## Searching crystals that contain titanium for a target minimum direct gap

To find which of 13 crystals that contain titanium reaches a minimum direct gap of 0.582 eV within 0.100 eV, the candidates are calculated in turn with r2SCAN+rVV10 in the unnamed plane-wave code. Before the search begins, the mean nearest-neighbour distance of each candidate is taken from earlier calculations and listed in the table that follows.

```
candidate         structure  mean nearest-neighbour distance (Å)
Ba2HfTiO6              P4mm                                 2.14
Ba2TiSnO6             Fm-3m                                 2.16
BaTiO3     cubic perovskite                                 2.16
Sr2ZrTiO6              Amm2                                 2.07
TiPtS4                 C2/m                                 2.41
MgTiO3                  R-3                                 1.90
Mg2ZrTiO6              I4/m                                 2.01
Sr2ZrTiO6              P4mm                                 2.11
Ba2ZrTiO6              P4mm                                 2.14
HfTi2GeS8              Pmm2                                 2.37
Ba2HfTiO6            P4/mmm                                 2.17
Sr2ZrTiO6             Fm-3m                                 2.14
TiZnO3                  R-3                                 1.90
```

Previous results for crystals that contain titanium point to a common trend, in which candidates with a larger mean nearest-neighbour distance mostly have a smaller minimum direct gap. This trend is used to pick the next candidate.

The first candidate is Sr2ZrTiO6 (Fm-3m), with a calculated minimum direct gap of 2.926 eV.

Since the value is too high, a candidate with a larger mean nearest-neighbour distance is chosen next. This is TiPtS4, whose mean nearest-neighbour distance is 2.41 Å, and its result is 0.640 eV.

This value matches 0.582 eV within the tolerance, so this crystal is the one that was looked for.